Among 12 crystals that contain barium, which one reaches a transverse speed of sound of 1.713 km/s, within 0.080 km/s? Candidates are calculated one by one with PBE in GPAW. Already known for every crystal is the mean atomic mass, given in the table below.

```
candidate                  mean atomic mass (u)
BaSnO3 (cubic perovskite)                  60.8
Ba2SrAl3Ge3H3 (R3)                         55.3
Ba2ZrTiO6 (P4mm)                           51.0
BaAgBi (P6_3/mmc)                         151.4
BaTaO3 (cubic perovskite)                  73.3
Ba2ZrSnO6 (P4/mmm)                         58.1
Ba2O3 (I4_1md)                             64.5
BaZrO3 (cubic perovskite)                  55.3
BaMoGeO6 (P312)                            44.7
BaZnAsF (P4/nmm)                           74.2
BaCa2F6 (Immm)                             36.8
BaZn2TeC (P3m1)                            81.5
```

The choice is guided by a trend seen in earlier results for crystals that contain barium: a higher mean atomic mass mostly goes with a lower transverse speed of sound.

First up is BaSnO3, which gives 3.611 km/s. Since the result is above the target, I picked BaAgBi, with a higher mean atomic mass of 151.4 u, and got 1.712 km/s. It falls within the tolerance, so the crystal has been found.